# Search among crystals of three elements for a target minimum direct gap

Sought: one of 10 crystals of three elements with a minimum direct gap of 3.3 eV, within 0.2 eV. Candidates are calculated one at a time with PW91 in FLEUR MaX-R8.1. Structures were relaxed beforehand with PBEsol.

The following table gives the known mean atomic mass of each candidate.

```
candidate                  mean atomic mass (u)
HfSnO4 (Cmmm)                             60.20
Pb3Te2S (I4/mmm)                         151.48
Al2InAs3 (P3m1)                           65.59
K2BrCl (P4/mmm)                           48.39
LiNbO3 (cubic perovskite)                 29.57
Mg2SeS (P3m1)                             39.91
Cs2TiF6 (P-3m1)                           47.52
Si3GeO8 (Immm)                            23.74
Al3As2P (P3m1)                            43.63
MgCdTe2 (R3m)                             97.98
```

Among crystals of three elements, those with a higher mean atomic mass have mostly had a smaller minimum direct gap in earlier results, and the search uses this.

1. First candidate: Al2InAs3. Its minimum direct gap comes out as 0.8 eV.
2. The value falls short of the target, so the next candidate has a lower mean atomic mass. Si3GeO8, at 23.74 u, gives 3.9 eV.
3. Following a linear estimate, the target should lie at a mean atomic mass of about 31.84 u. No remaining crystal is closer to this than LiNbO3, at 29.57 u. Its result is 2.5 eV.

After three runs, no crystal was found. The results so far and the guiding rule place the mean atomic mass of the wanted crystal between 23.74 u and 29.57 u. None of the remaining candidates lies in this interval. The nearest value was that of Si3GeO8, 3.9 eV.